## Biaxial strain in the (001) plane as a handle on the strain normal to the plane of AlP (zinc blende)

Here's the question: at which biaxial strain in the (001) plane does the strain normal to the plane of AlP (zinc blende) reach 1.915 %, to within 0.200 %? We answer it with PBE calculations in SIESTA 5.4.2. Here the choice is fixed in advance: a run is possible at -2, -1, +1 and +2 % and at no other setting.

Starting with +2 %, the result is -1.958 %.

We are too low at this point. The physics helps here: a crystal that is stretched in a plane usually gets thinner across it. So we move to -1 %, and that gives 0.941 %.

Put a straight line through the last two results and it crosses the target around -2.0 %. The closest setting on offer is -2 %, which gives 1.871 %.

So we are within the tolerance of the target and can stop here.